**Dependence of the lattice parameter b of Mg5ZnO6 (C2/m) on share of Mg replaced by Cd**

This search determines the share of Mg replaced by Cd that brings the lattice parameter b of Mg5ZnO6 (C2/m) to 3.1589 Å (tolerance 0.0200 Å). Each run is a MACE-MPA-0 calculation in MACE. Runs are available only at 0, 40, 60, 80 and 100 %.

A first calculation at 80 % yields 3.2594 Å. The value exceeds the target. With a single point the direction is unknown, so the next run is at 100 %, giving 3.3217 Å. A linear estimate from the last two runs puts the target near 48 %. The closest setting available is 40 %, and it yields 3.1450 Å. This is within the tolerance, and the search ends.

All runs are collected in the following table, in the order of calculation.

\begin{tabular}{lr}
\hline
share replaced (\%) & b (Å) \\
\hline
80 & 3.2594 \\
100 & 3.3217 \\
40 & 3.1450 \\
\hline
\end{tabular}